# Selecting among crystals of space group Pmmm by transverse speed of sound

Which of 10 crystals of space group Pmmm has a transverse speed of sound of 2.485 km/s, within 0.080 km/s? To answer this, the transverse speed of sound is calculated for one candidate at a time with MACE-MPA-0 in MACE. The table below gives the known mean atomic mass of each candidate.

```
candidate,mean atomic mass (u)
YScInN3,48.45
MnFeNiCu,58.26
CoCu2Ag,73.47
GeSnO4,42.56
Fe3Co3Pt2,91.81
MnFe2Co,56.39
AlCu2Au,87.76
NbCoCuAg,80.81
Fe3Ni5Pt3Ir,103.20
Ni2PdPt,104.72
```

Earlier results for crystals of space group Pmmm show that those with a higher mean atomic mass mostly have a lower transverse speed of sound. This trend, which holds for crystals of space group Pmmm, guides the choice of candidates. First, Fe3Co3Pt2 is calculated, giving a transverse speed of sound of 2.628 km/s. The value is too high. A crystal with a higher mean atomic mass is taken next, Fe3Ni5Pt3Ir (103.20 u), and gives 2.680 km/s. The result for Fe3Ni5Pt3Ir moved away from the target, against the rule of thumb, so mean atomic mass is not all that counts. The search continues. Since the result exceeds the target, Ni2PdPt is chosen next for its higher mean atomic mass of 104.72 u. Its value is 2.483 km/s. This crystal matches the target within the tolerance and is the one sought.